The search covered 10 crystals that contain niobium, and the aim was a mean nearest-neighbour distance of 2.581 Å, within 0.030 Å. The mean nearest-neighbour distance was obtained for each candidate in turn with PBE in CP2K 2026.2.

The mean atomic mass of each candidate was already known and is listed in the following table.

| candidate | mean atomic mass (u) |
|---|---|
| Ti2NbN3 (P-3m1) | 38 |
| YNbC2 (R-3m) | 51 |
| NbWO4 (I-4m2) | 57 |
| NbW2Mo (P4mm) | 139 |
| NbW7 (C2/m) | 172 |
| TaNb4N5 (C2/m) | 62 |
| HfNbO4 (C2/m) | 56 |
| TaNbP2 (P1) | 84 |
| TaNbAl2O8 (P2) | 38 |
| TaNbAg2 (P4/mmm) | 122 |

In choosing among the candidates, use was made of earlier results for crystals that contain niobium: those with a higher mean atomic mass had mostly shown a larger mean nearest-neighbour distance.

A first calculation, for YNbC2, gave a mean nearest-neighbour distance of 2.316 Å. The value lay below the target. The next candidate therefore had a higher mean atomic mass: TaNbP2, with 84 u, which gave 2.539 Å. Too low a value led to TaNbAg2, whose mean atomic mass of 122 u was higher. The calculation gave 2.805 Å. The search ended without a match. Taken together with the rule that had guided it, the results indicated that the desired crystal would have its mean atomic mass between 84 u and 122 u, yet none of the candidates still untried fell within that range. The nearest value obtained was that of TaNbP2, at 2.539 Å.